For WS2 (R3m), we looked for the biaxial strain in the (0001) plane at which the density was 8.09 g/cm³, give or take 0.01 g/cm³. We ran PBE+D3(BJ) in VASP 6.6.1 at one setting after another. We could only run calculations at -2.25, -1.5, -0.75 and 0 %, so we limited the search to these settings.

We started at 0 % and got 7.90 g/cm³. At this point the value was too low. We knew that stretching a crystal usually lowers its density, so we chose -0.75 % as the next setting, on the side that this pointed to. It gave 7.99 g/cm³.

A linear estimate from the last two runs put the target near -1.58 %. We used -1.5 %, the closest setting we could take, and obtained 8.09 g/cm³. The value lay within the tolerance, and the search was complete after three runs.

Here are all of the runs from this walkthrough, listed in the order they were made.

```
strain (%)  density (g/cm³)
0                      7.90
-0.75                  7.99
-1.5                   8.09
```